A screen of crystals that contain oxygen by minimum direct gap

We looked for a crystal among 10 crystals that contain oxygen whose minimum direct gap is 4.5 eV, with a tolerance of 0.1 eV. Each candidate was calculated in turn with mBJ in VASP 6.6.1. We did not relax the structures in this step. They had already been relaxed with r2SCAN.

The known mean atomic mass values of the candidates are these:

| candidate | structure | mean atomic mass (u) |
|---|---|---|
| Hf2GeSnO8 | Cmmm | 56.36 |
| NaZnCO3F | P-6m2 | 23.91 |
| YTaNbInO8 | P2 | 50.46 |
| LaTa2AlO8 | C2 | 54.65 |
| LuYAl2O6 | P-3m1 | 41.38 |
| Hf2Zn2GeO8 | C2/m | 52.95 |
| CaTeO4 | Cmcm | 38.61 |
| Sr2ScTaO6 | P4/mmm | 49.71 |
| LiSiBO4 | I-4 | 15.69 |
| Si3SnO8 | Immm | 27.58 |

To pick candidates, we used a trend from earlier results for crystals that contain oxygen. There, a higher mean atomic mass mostly comes with a smaller minimum direct gap. The first candidate is CaTeO4, and its minimum direct gap comes out as 4.9 eV. This is higher than we want, so we went to LuYAl2O6, whose mean atomic mass of 41.38 u is higher. We get 5.8 eV. The result for LuYAl2O6 is further from the target than before, which the rule of thumb did not predict. The mean atomic mass is only part of the story, and the search goes on. Result too high. Moved to a higher mean atomic mass with YTaNbInO8 (50.46 u): 4.6 eV. This crystal fits the target of 4.5 eV, and the search ends after three runs.